Exercise: at which strain along [0001] under uniaxial stress does the mean nearest-neighbour distance of Zn2SeS (P3m1) reach 2.3967 Å, within 0.0006 Å? Calculations with MACE-MPA-0 in MACE 0.3.16 answer this. Runs are possible only at -1, -0.5, 0, +0.5 and +1 %.

Run 1, at 0 %, gives 2.4032 Å. With the value too high and given that stretching a crystal usually moves its atoms apart, the search moves to -0.5 %. Result: 2.3999 Å. Drawing a straight line through the last two points puts the target near -0.98 %. We run the nearest setting, -1 %, and get 2.3969 Å. Close enough to 2.3967 Å, within the tolerance. Done.